Finding the pressure that gives Zn3CdTe2Se2 (Pm) a chosen lattice parameter c

At which pressure does the lattice parameter c of Zn3CdTe2Se2 (Pm) reach 8.4901 Å, within 0.0030 Å? Calculations with Stillinger-Weber in LAMMPS answer this. Calculations are available only at 0, 0.5, 1 and 1.5 GPa.

A first run at 0 GPa yields 8.5122 Å.
So far the result is too high, and pressure usually shortens the lattice parameters. The search therefore continues with 0.5 GPa, giving 8.4906 Å.
That lies close enough to the target of 8.4901 Å, and the search stops here.